CdTe (wurtzite): determination of the biaxial strain in the (10-10) plane required for a specified mean nearest-neighbour distance

At what biaxial strain in the (10-10) plane does CdTe (wurtzite) have a mean nearest-neighbour distance of 2.790 Å, within 0.002 Å? This is determined by calculation, using bond-order in LAMMPS. Runs are limited to -1.6, -0.8, 0, +0.8 and +1.6 %, and no intermediate settings are available.

Starting at 0 %, the value obtained is 2.808 Å. With the current result too high, the search moves to -0.8 %, because stretching a crystal usually moves its atoms apart. The new value is 2.795 Å. Moving the right way, but not far enough: the search continued to -1.6 %, giving 2.784 Å. The bracketing settings -1.6 % and -0.8 % are neighbours, and neither brings the result within tolerance of the target, which is 2.790 Å. Of the two, -0.8 % is closer, at 2.795 Å. A linear fit between them meets the target at approximately -1.16 %.